**ZrHfO4 (P-4m2): setting the band gap by biaxial strain in the (001) plane**

Our goal here: a band gap of 6.395 eV for ZrHfO4 (P-4m2), within 0.006 eV, by choosing the right biaxial strain in the (001) plane. All runs are done with HSE06@PBE in GPAW. Before running these calculations, we relaxed all structures with PBE. The settings we are able to run are -1.5, -1, -0.5 and 0 %, and no others.

We start at 0 % and get 6.273 eV.

The first run used the setting at one end of the range, and its result was too low. That leaves only the settings on one side, so the next run uses -0.5 %, which gives 6.316 eV.

Drawing a straight line through the last two results, the target lies near -1.42 %. The nearest available setting, -1.5 %, gives 6.399 eV.

This value is close enough to the target, and we stop after three runs.